Selecting from crystals of space group Pm-3m by density

Calculations with PW91 in GPAW were made, one candidate at a time, to find which of 10 crystals of space group Pm-3m reached a density of 7.74 g/cm³, within 0.20 g/cm³. The search made use of the mean atomic mass, known for every candidate, as listed in the following table.

\begin{tabular}{lr}
\hline
candidate & mean atomic mass (u) \\
\hline
Zr3HfC4 & 62.5 \\
Mg3ZnO4 & 25.3 \\
Zr3VC4 & 46.6 \\
Na4HF3 & 18.7 \\
Pb4TeS3 & 131.6 \\
Zr4Se3S & 79.2 \\
Pb4Te3S & 155.5 \\
Na4H3F & 14.2 \\
Pb4TeSe3 & 149.2 \\
MgZn3O4 & 35.6 \\
\hline
\end{tabular}

Previous results for crystals of space group Pm-3m indicated that the mean atomic mass and the density mostly rose together, with a higher mean atomic mass usually meaning a higher density. This informed the selection. The first candidate was Na4HF3, whose density came out as 2.39 g/cm³. To bring the value up, the search moved to a higher mean atomic mass: Pb4TeSe3, with 149.2 u, gave 7.92 g/cm³. This crystal met the target within the tolerance, which concluded the search after two runs.